**Search over share of Ni replaced by Pt for a target Young's modulus of YFeNi4 (P-6m2)**

I wanted to find the share of Ni replaced by Pt at which the Young's modulus of YFeNi4 (P-6m2) reaches 138.75 GPa, within 0.70 GPa, using SevenNet-0 calculations in SevenNet 0.13.0. Only the settings 25, 50, 75 and 100 % are open to me for calculations.

The first run, at 75 %, gave 125.30 GPa. The value is below the target. To find the direction, I tried 25 %, which gave 138.45 GPa. The result lies within the tolerance of the target, so no further runs are needed.